### Finding the biaxial strain in the (010) plane that gives Cs2Pb2IBr5 (Cmmm) a set minimum direct gap

Using PBEsol in VASP, we searched for the biaxial strain in the (010) plane giving a minimum direct gap of 1.497 eV for Cs2Pb2IBr5 (Cmmm), to within 0.004 eV. The available runs covered -0.8, 0, +0.8 and +1.6 % and no other settings.

The first run, at 0 %, gave 1.460 eV. Too low, with no direction known from one run: the next run was at -0.8 % and gave 1.391 eV. A linear estimate from the last two runs put the target near +0.43 %, so we ran at +0.8 %, the closest setting available. It gave 1.484 eV. The direction was right but the step too small, so we tried +1.6 %. This gave 1.506 eV. No setting met the tolerance. The target of 1.497 eV lay between the results for +0.8 % and +1.6 %, which are neighbouring settings, but neither was close enough. The closest was +1.6 %, at 1.506 eV, and a straight line between the two results reached the target at about +1.27 %.